**Searching crystals of two elements for a target volume per atom**

The aim is to find a crystal among 10 crystals of two elements whose volume per atom is 33.7 Å³, accurate to 0.6 Å³. Candidates are run one at a time with PBE in SIESTA 5.4.2. For every candidate, the mean atomic mass is known in advance and is listed below.

<table>
<tr><th>candidate</th><th>mean atomic mass (u)</th></tr>
<tr><td>NaS (CsCl type)</td><td>27.5</td></tr>
<tr><td>MgC2 (I4/mmm)</td><td>16.1</td></tr>
<tr><td>In3Sn2 (C2/m)</td><td>116.4</td></tr>
<tr><td>HgSb4 (P2_1/c)</td><td>137.5</td></tr>
<tr><td>Ni2Ge (Pnma)</td><td>63.3</td></tr>
<tr><td>ZrCu (CsCl type)</td><td>77.4</td></tr>
<tr><td>WO3 (P2_1/c)</td><td>58.0</td></tr>
<tr><td>V4Ag5 (I4/mmm)</td><td>82.6</td></tr>
<tr><td>Zn7Mo (Fm-3m)</td><td>69.2</td></tr>
<tr><td>NiRu (P4/mmm)</td><td>79.9</td></tr>
</table>

Previous results for crystals of two elements point to a trend: a higher mean atomic mass mostly comes with a larger volume per atom. The search follows this trend.

The search begins with NiRu, giving 12.4 Å³. The value falls short of the target, which points to a higher mean atomic mass. The next candidate is HgSb4, with 137.5 u, giving 33.7 Å³. This is the crystal we were looking for, so the search ends here.